**SnSe2 (I-42d): adjusting strain along [110] under uniaxial stress to reach a wanted minimum direct gap**

The aim here is a minimum direct gap of 2.69 eV for SnSe2 (I-42d), accurate to 0.01 eV, and the setting to vary is the strain along [110] under uniaxial stress. All runs use DD-RSH-CAM in the unnamed code. The structures used here were not relaxed with the same method. They had been relaxed earlier with HSE06. The calculations are limited to a fixed set of settings, namely -4.5, -3, -1.5 and 0 %, and no values in between are available.

A first run at 0 % yields 2.73 eV. With the first run at one end of the range and its value too high, there is only one direction left to search. −3 % comes next and yields 2.65 eV.

If we draw a straight line through the last two points, it meets the target near −1.5 %. We take −1.5 %, the closest setting we have, and obtain 2.69 eV. That meets the tolerance, and we can stop after three runs.